Finding the biaxial strain in the (001) plane at which MgZnO2 (Pm) reaches a chosen density

The question here is at which biaxial strain in the (001) plane the density of MgZnO2 (Pm) reaches 4.273 g/cm³, within 0.004 g/cm³. Calculations with MACE-MPA-0+D3(BJ) in MACE answer it. One thing to be aware of is that the setting cannot be varied freely. Runs are possible at -2.25, -1.5, -0.75 and 0 % and at no other values.

A first run at 0 % gives 4.216 g/cm³. The current result is too low, and stretching a crystal usually lowers its density. Putting those two together, the next setting to try was −0.75 %. It gave 4.245 g/cm³. A straight line through the last two runs reaches the target at about −1.47 %. The nearest setting available is −1.5 %, which gives 4.274 g/cm³. This is close enough to the target of 4.273 g/cm³, and the search ends after three runs.